The question here is what biaxial strain in the (0001) plane brings the volume per atom of Ga2InN3 (R3) to 12.7 Å³, to within 0.1 Å³. Calculations with SevenNet-0 in SevenNet 0.13.0 answer it. Calculations were possible at -2.4, -1.2, 0, +1.2 and +2.4 %, and at no other settings.

Run 1 at 0 % comes out at 13.1 Å³. The value so far is too high. Since stretching a crystal usually gives it more volume, the next run goes to -1.2 %, which gives 12.9 Å³. A straight line through the last two runs reaches the target at about -2.4 %. The nearest available setting is -2.4 %, which gives 12.7 Å³. This one is inside the tolerance, and the search ends with three runs.